This work finds, by r2SCAN+D3(BJ) calculations with the unnamed plane-wave code, the share of S replaced by Se for which the formation energy of GaAg2BS4 (I-4) equals −0.3733 eV/atom to within 0.0100 eV/atom. Runs are available at 0, 25, 50, 75 and 100 % and at no intermediate values.

The first run, at 100 %, gives −0.3219 eV/atom.

An initial calculation at the limit of the range gave a value above the target. Only settings in one direction are therefore left, and 50 % follows with −0.4316 eV/atom.

Next comes 75 %, the setting closest to the linear estimate of about 77 %. It gives −0.3777 eV/atom.

This lies within the tolerance of the target, so the search ends after three runs.